# Search over biaxial strain in the (11-20) plane for the target volume per atom of PtRu (WC type)

The goal is the biaxial strain in the (11-20) plane that brings the volume per atom of PtRu (WC type) to 14.71 Å³, with a tolerance of 0.04 Å³. The runs use r2SCAN in VASP. The available runs cover -3, -1.5, 0, +1.5 and +3 % and no other settings.

A first run at 0 % returns 14.47 Å³. The current result is too low, and stretching a crystal usually gives it more volume. The next run therefore uses +3 % and yields 14.97 Å³. The last two runs, joined by a straight line, point to roughly +1.4 %. At +1.5 %, the nearest available setting, the result is 14.70 Å³. This lies within the tolerance of the target, so the search ends here.